Question: which of 9 films with (001) faces has an electron affinity of 3.308 eV, within 0.100 eV? The electron affinity is calculated with AM05 in SIESTA 5.4.2, one candidate at a time. The band gap of every candidate is known from earlier calculations and listed below.

```
candidate     crystal structure                     film  band gap (eV)
Si(001)                 diamond          5.4 Å, H-capped          1.943
Sn(001)                 diamond         11.6 Å, H-capped          0.440
ZnP2(001)                     –   14 Å, P at the surface          1.581
NaBr(001)             rock salt                   11.9 Å          4.470
ZrHfO4(001)                P2_1                   10.5 Å          2.783
MgS(001)              rock salt                   15.5 Å          2.680
Ta2ZnO6(001)           P4_2/mnm                   18.3 Å          2.326
Zn3AsP5(001)                  –  14 Å, As at the surface          1.458
AgAsO2(001)                  C2                   12.6 Å          2.318
```

The choice is guided by earlier results for films with (001) faces: a larger band gap has mostly come with a smaller electron affinity.

The first candidate, MgS(001), gives 2.606 eV. The result is too low. Next comes Si(001), whose band gap is smaller (1.943 eV). It gives 3.353 eV. This crystal is the one the search was looking for.